Thickness of a film with (110) faces required for a given band gap of ZnS (zinc blende)

This section determines the thickness of a film with (110) faces for which the band gap of ZnS (zinc blende) is 2.155 eV within 0.030 eV. All runs use LDA in VASP. Before the calculations, the structures were relaxed using r2SCAN. Runs are available at 3.9, 7.7, 11.6 and 15.4 Å and at no intermediate or further settings.

Starting at 11.6 Å, the calculated value is 2.211 eV.

Too high a value was obtained. With only one run the direction is unknown, so a second one is done at 3.9 Å. It gives 2.749 eV.

The wrong direction was chosen in the last step, so the next setting is 15.4 Å. It gives 2.142 eV.

The result is within the tolerance, which ends the search. In total, three runs were needed.